## In search of the right share of Ga replaced by Al: the lattice parameter c of Ga8Te2Se3S3 (P3m1)

The aim here is to find the share of Ga replaced by Al at which Ga8Te2Se3S3 (P3m1) attains a lattice parameter c of 32.080 Å, to within 0.040 Å. The answer comes from calculations with PBE+D3(BJ), run in the unnamed code. Calculations are available only at the following settings: 0, 37.5, 62.5, 75 and 100 %.

An initial run is made at 100 %, and it gives 32.486 Å.

Since the first run already used an extreme setting and its result came out too high, there was no choice about the direction of the next step. That step was 75 %, with a result of 32.224 Å.

Drawing a straight line through the last two points places the target near 61 %. The run is made at 62.5 %, the nearest possible setting, and returns 32.088 Å.

This meets the target within the tolerance, and three runs were needed in all.